Finding the biaxial strain in the (0001) plane that gives AgAu2Sn (P-6m2) a target volume per atom

At which biaxial strain in the (0001) plane does the volume per atom of AgAu2Sn (P-6m2) come to 20.51 Å³, within 0.03 Å³? This was determined from LDA calculations in SIESTA 5.4.2. Apart from -2, -1, 0, +1 and +2 %, no settings are accessible to the runs.

At 0 %, a value of 20.78 Å³ is obtained. The value so far is too high. Since stretching a crystal usually gives it more volume, the next run uses -2 %, which gives 20.50 Å³. That lies within the tolerance, and no further runs were needed.